The aim is to find the thickness of a film with (001) faces at which MoSi2 (I4/mmm) has a mean nearest-neighbour distance of 2.5304 Å, within 0.0010 Å. The mean nearest-neighbour distance is calculated with PET-OMAD-S in UPET 0.3.1. Only the settings 3.9, 7.8, 11.7 and 15.7 Å are accessible to the calculations.

At 11.7 Å, the first calculation yields 2.5493 Å. Too high. A second run at 3.9 Å is needed to see which way the value moves. It gives 2.5309 Å. The value is within the tolerance. The search ends.